### Selecting among crystals of space group Pmm2 a crystal with a prescribed mean nearest-neighbour distance

Among 9 crystals of space group Pmm2, one is sought whose mean nearest-neighbour distance equals 2.79 Å within 0.03 Å. The candidates are calculated one after the other with PET-OMat-S in UPET. The table below lists the mean atomic mass of each candidate, which is already known.

```
candidate  mean atomic mass (u)
KAlTeS                       56
Co3Cu3Sn2                    76
MgCdPCl                      51
Ge2SnAs                      85
ZrHf2VO8                     52
In3Ag4Sn                    112
Ta3NbN4                      86
MnFeNi5Ir                    75
VCrN2                        33
```

Among crystals of space group Pmm2, a higher mean atomic mass has in earlier results mostly gone with a larger mean nearest-neighbour distance, and the search is guided accordingly. The search begins with Co3Cu3Sn2. Its mean nearest-neighbour distance is calculated to be 2.60 Å. The result lies below the target. The next choice is therefore Ge2SnAs, whose mean atomic mass of 85 u is higher. Its result is 2.80 Å. This crystal therefore satisfies the condition, and the search ends after two runs.